Screening crystals that contain vanadium for a given formation energy

The aim is to find, among 10 crystals that contain vanadium, a crystal whose formation energy is −0.77 eV/atom within 0.05 eV/atom. Each candidate is calculated in turn with PBEsol in VASP 6.6.1. The table lists the mean nearest-neighbour distance for each candidate, taken from earlier calculations.

```
candidate,mean nearest-neighbour distance (Å)
HfVC (Pnma),2.09
V2FeRu (P4/mmm),2.50
VMoN (I4_1md),2.01
VNiPt (C2/c),2.58
TiVSiGe (Cm),2.59
LaV2BiO6 (R32),2.06
VCo4Ru5 (P4/mmm),2.50
VMoS5 (I4mm),2.19
ZrV2N3 (P-3m1),2.09
TaNbV2Si4 (Pmmm),2.53
```

Earlier results for crystals that contain vanadium show that those with a larger mean nearest-neighbour distance mostly have a higher formation energy, and this guides the choice. The search starts with V2FeRu, which gives −0.21 eV/atom. Since the value is too high, VMoS5 follows, with its smaller mean nearest-neighbour distance of 2.19 Å. The result is −0.23 eV/atom. That is too high, so a crystal with a smaller mean nearest-neighbour distance comes next: VMoN, with 2.01 Å. It gives −0.75 eV/atom. Its result matches the target of −0.77 eV/atom within the tolerance, and the search stops after three runs.